The aim is to find, among 14 crystals with the rock-salt structure, a crystal whose entropy at 298 K equals 28.7 J/(K·mol of atoms) to within 1.0 J/(K·mol of atoms). Candidates are evaluated successively by PET-OMAD-S calculations with UPET 0.3.1. The following table gives the known mean atomic mass for all candidates.

```
candidate,mean atomic mass (u)
TiB,29.3
KBr,59.5
NaF,21.0
YP,59.9
YBi,148.9
BaS,84.7
YN,51.5
AlN,20.5
ZrC,51.6
ZrB,51.0
RbF,52.2
BaO,76.7
ZnO,40.7
ScS,38.5
```

Within crystals with the rock-salt structure, a higher mean atomic mass has mostly been found together with a higher entropy at 298 K in previous results, and this observation informs which candidate is examined next. We begin with YN, for which the entropy at 298 K comes out as 21.5 J/(K·mol of atoms). This result is too low, so a crystal with a higher mean atomic mass is chosen next: BaO, with a mean atomic mass of 76.7 u. It gives 37.4 J/(K·mol of atoms). The linear estimate based on the preceding two results gives a mean atomic mass of roughly 62.9 u. We therefore calculate YP (59.9 u), the closest remaining candidate, and obtain 28.2 J/(K·mol of atoms). With this result, the desired crystal has been found after three runs in total.